# Tuning the volume per atom of BaGa2As2 (P2_1/c) by pressure

To find the pressure at which BaGa2As2 (P2_1/c) had a volume per atom of 24.3 Å³, within 0.1 Å³, a series of PET-OMAD-S calculations was run in UPET. Runs were possible at 0, 1.5, 3 and 4.5 GPa and at no intermediate or further settings.

Starting at 0 GPa, the first result was 25.2 Å³. Because pressure lowers the volume per atom, and the value obtained so far was too high, the appropriate next setting was 1.5 GPa. It gave 24.3 Å³. That value was close enough to 24.3 Å³, and no further runs were made. In total the search took two runs.